## Search among films that contain indium for a given ionisation energy

We screen 12 films that contain indium for an ionisation energy of 5.87 eV, within 0.05 eV, calculating one candidate after another with LDA in GPAW 26.7.0. Structural relaxation preceded these calculations and was done with PBEsol. Each candidate's band gap, as obtained in earlier calculations, is given in the table.

| candidate | crystal structure | film | band gap (eV) |
|---|---|---|---|
| Ga2In2SbAsN2(11-20) | – | 7 Å, Sb at the surface | 0.17 |
| NaInSe2(11-20) | R-3m | 4.0 Å | 2.20 |
| InBSb2(11-20) | P3m1 | 4.0 Å | 0.66 |
| Sc2AlIn3N6(010) | – | 10 Å, N at the surface | 0.42 |
| AlGaInP3(11-20) | P3m1 | 7.9 Å | 1.25 |
| In3Sb2As(100) | I-4m2 | 9.1 Å | 0.54 |
| LiInSe2(110) | I-42d | 8.4 Å | 1.74 |
| Al2InAs2P(100) | I-4m2 | 10.1 Å | 0.60 |
| Al3GaIn2N6(10-10) | – | 9 Å, In at the surface | 1.19 |
| AlIn4As2P3(010) | Cm | 4.2 Å | 1.71 |
| AlGaInSb3(11-20) | P3m1 | 8.9 Å | 0.69 |
| AlIn3N4(10-10) | – | 12 Å, Al at the surface | 0.50 |

The choice is guided by earlier results for films that contain indium: where the band gap is larger, the ionisation energy is mostly higher as well.

Sc2AlIn3N6(010) comes first and gives 4.29 eV.

Since the value falls short of the target, NaInSe2(11-20) follows, with a larger band gap (2.20 eV) and a result of 5.85 eV.

The result is within tolerance, and the search ends with this crystal after two runs.